The question addressed was which of 12 crystals of space group Cm attains a volume per atom of 24.0 Å³, within 0.6 Å³. The volume per atom was calculated successively for single candidates, using PET-OMat-S+D3(BJ) with UPET 0.3.1.

Known values of the mean atomic mass for the candidates are listed as follows.

```
candidate,mean atomic mass (u)
Ga6Se5S,70.44
HfSn2Se5S,93.65
TiSn3SeS7,58.95
WMoSeS3,75.82
Al3BN4,18.47
GaInSe2,85.62
SiGeSnN4,39.35
Sc2Sb2Te3S3,81.24
Ga3AlN4,36.52
W4TeSe7,117.98
ScAlIn2N4,44.70
Na4SeS5,33.12
```

For crystals of space group Cm, it was found earlier that the volume per atom is mostly larger where the mean atomic mass is higher. This trend is used in selecting candidates. The first candidate was ScAlIn2N4, for which a volume per atom of 13.9 Å³ was obtained. A result below the target was obtained, so HfSn2Se5S was selected, having a higher mean atomic mass of 93.65 u. The calculation gave 25.0 Å³. A linear estimate from the last two results indicated a mean atomic mass of about 89.24 u. The nearest remaining candidate, GaInSe2 (85.62 u), yielded 27.1 Å³. For GaInSe2, the deviation from the target increased, in contradiction to the rule of thumb. Factors other than the mean atomic mass must contribute, and further candidates were considered. A result above the target was obtained, so Ga6Se5S was selected, having a lower mean atomic mass of 70.44 u. The calculation gave 24.0 Å³. This crystal is therefore the one that was sought, and the search is ended.